**Density of Al2InAs3 (P3m1) as a function of biaxial strain in the (0001) plane**

To find the biaxial strain in the (0001) plane that gives Al2InAs3 (P3m1) a density of 4.552 g/cm³ (within 0.010 g/cm³), we ran a series of r2SCAN calculations in GPAW. For this question, the choice is limited to -3, -2, -1 and 0 %, since those are the only settings at which runs are possible.

At 0 %, the result is 4.419 g/cm³.
At this point the result is too low. It is known that stretching a crystal usually lowers its density. Following that, the next run uses -1 %, and the value there is 4.485 g/cm³.
Fitting a straight line to the last two runs gives about -2.0 %. The nearest available setting, -2 %, yields 4.552 g/cm³.
That result is close enough to the target, and the search ends.

The runs described above are listed here in the order in which they were carried out.

| strain (%) | density (g/cm³) |
|---|---|
| 0 | 4.419 |
| -1 | 4.485 |
| -2 | 4.552 |